# Crystals that contain germanium screened by density

We seek, among 13 crystals that contain germanium, one whose density is 6.122 g/cm³ within 0.200 g/cm³, calculating the density of one candidate at a time with PBEsol in Quantum ESPRESSO.

Known in advance, the mean atomic mass of every candidate:

```json
[
  {"candidate": "PbGeO3", "structure": "cubic perovskite", "mean atomic mass (u)": 65.6},
  {"candidate": "GeSn2C", "structure": "P-4m2", "mean atomic mass (u)": 80.5},
  {"candidate": "Si2GeN4", "structure": "P1", "mean atomic mass (u)": 26.4},
  {"candidate": "LaPd2Ge2", "structure": "I4/mmm", "mean atomic mass (u)": 99.4},
  {"candidate": "CoGe", "structure": "Pnma", "mean atomic mass (u)": 65.8},
  {"candidate": "Si2Ge", "structure": "P3m1", "mean atomic mass (u)": 42.9},
  {"candidate": "Ge5Sn2Pb3", "structure": "I-4m2", "mean atomic mass (u)": 122.2},
  {"candidate": "CdGeP2", "structure": "I-42d", "mean atomic mass (u)": 61.7},
  {"candidate": "SiGe5N8", "structure": "F-43m", "mean atomic mass (u)": 35.9},
  {"candidate": "Ge3Pb", "structure": "P-6m2", "mean atomic mass (u)": 106.3},
  {"candidate": "Si9Ge", "structure": "R3m", "mean atomic mass (u)": 32.5},
  {"candidate": "MgGeO3", "structure": "Pnma", "mean atomic mass (u)": 29.0},
  {"candidate": "GeSb2Te4", "structure": "R-3m", "mean atomic mass (u)": 118.1}
]
```

For crystals that contain germanium, earlier results indicate that mean atomic mass and density mostly rise together: a higher mean atomic mass usually means a higher density. The next candidate is picked on this basis.

First candidate: CdGeP2, with a density of 4.632 g/cm³.

The result falls short of the target. Next: GeSn2C, whose mean atomic mass is higher (80.5 u). Result: 6.186 g/cm³.

The result matches the target 6.122 g/cm³, so this is the crystal looked for. The search stops after two runs.